Target for CaZn2P2 (P-3m1): mean nearest-neighbour distance of 2.495 Å, tolerance 0.003 Å. The setting varied is biaxial strain in the (0001) plane. Calculations use PBEsol+D3(BJ) in GPAW 26.7.0. The grid of settings is fixed at -2, -1, 0, +1 and +2 %, so every run has to use one of these.

First run at 0 % gives 2.476 Å. Current result: too low. Because stretching a crystal usually moves its atoms apart, +1 % is the setting to try next. The run gives 2.493 Å. That meets the target of 2.495 Å within tolerance. Search closed after two runs.